### Finding the biaxial strain in the (001) plane at which TaNbO5 (P2/m) reaches a chosen density

Using VASP with PBE, several runs were made to find the biaxial strain in the (001) plane at which TaNbO5 (P2/m) has a density of 4.65 g/cm³, allowing a difference of 0.01 g/cm³. Only a fixed set of settings is available for the runs, namely 0, +0.75, +1.5 and +2.25 %.

Starting at 0 %, the calculated value is 4.70 g/cm³. Because stretching a crystal usually lowers its density, and the value at this point is too high, it makes sense to move to +1.5 %. This run gave 4.59 g/cm³.

A straight line through the last two runs reaches the target at about +0.68 %. The nearest setting available is +0.75 %, which gives 4.65 g/cm³. This result is close enough to the target of 4.65 g/cm³, and the search stops after three runs.